Candidates: 10 films that contain boron. Target: an electron affinity of 0.469 eV, within 0.090 eV. Method r2SCAN, code VASP, one candidate per run. The crystal structures had been relaxed beforehand with PBE. Candidates and their band gap, from prior calculations:

| candidate | crystal structure | film | band gap (eV) |
|---|---|---|---|
| AlBAs2(11-20) | R3m | 9.3 Å | 0.7 |
| B2PN(11-20) | P3m1 | 8.7 Å | 1.1 |
| BP(10-10) | wurtzite | 16.6 Å | 0.6 |
| BN(10-10) | wurtzite | 19.9 Å | 4.3 |
| YB6(111) | Pm-3m | 4.7 Å | 0.2 |
| Al5Ga3B2N10(11-20) | – | 8 Å, B at the surface | 2.5 |
| B2SbP(110) | – | 8 Å, P at the surface | 0.3 |
| LaBO3(010) | P2_1/m | 7.7 Å | 4.2 |
| RbBH4(001) | F-43m | 10.4 Å | 6.4 |
| AlB2P3(11-20) | P3m1 | 3.4 Å | 1.8 |

For films that contain boron, previous results link a larger band gap to a smaller electron affinity in most cases, which informs the next choice. First calculated: B2PN(11-20), at 3.738 eV. To bring the value down, RbBH4(001) is taken next, with a larger band gap of 6.4 eV. It gives 0.493 eV. This is the crystal that was looked for, after two runs.